**Search over pressure for a target lattice parameter c of TaVO5 (P2_1/m)**

For TaVO5 (P2_1/m), the question was at which pressure its lattice parameter c would equal 12.3092 Å, within 0.0200 Å. It was answered with r2SCAN calculations run in VASP. The settings open to the runs were limited to 0, 5, 10 and 20 GPa.

The first calculation was done at 0 GPa and gave 12.3981 Å. The value so far was too high. Since pressure usually shortens the lattice parameters, the next run used 10 GPa, which gave 12.2342 Å. From the last two runs, a linear estimate placed the target near 5.4 GPa. The closest setting that could be used was 5 GPa, where the value was 12.3198 Å. This met the target within the tolerance. In all, three runs were made.